Finding the biaxial strain in the (110) plane that gives Mn6PtRuN2 (P4/mmm) a target density

For Mn6PtRuN2 (P4/mmm) we ask which biaxial strain in the (110) plane gives a density of 9.268 g/cm³ within 0.030 g/cm³. The answer comes from a series of SevenNet-0 calculations carried out in SevenNet. The available settings are -2, -1, 0, +1 and +2 %, and no others can be used for a run.

Our first calculation is at -1 %. It gives 9.690 g/cm³. The value so far is too high. Since stretching a crystal usually lowers its density, the next run uses 0 %, which gives 9.456 g/cm³.

A linear estimate from the last two runs puts the target near +0.8 %. We run at +1 %, the closest available setting, and get 9.341 g/cm³. Drawing a straight line through the last two points, we expect the target at about +1.6 %. At +2 %, the nearest setting we can use, the result is 9.173 g/cm³. The target of 9.268 g/cm³ falls between the results for +1 % and +2 %, but both miss it by more than the tolerance. Of the two, +1 % is closer, giving 9.341 g/cm³. Interpolating linearly between them, we would reach 9.268 g/cm³ at about +1.4 %.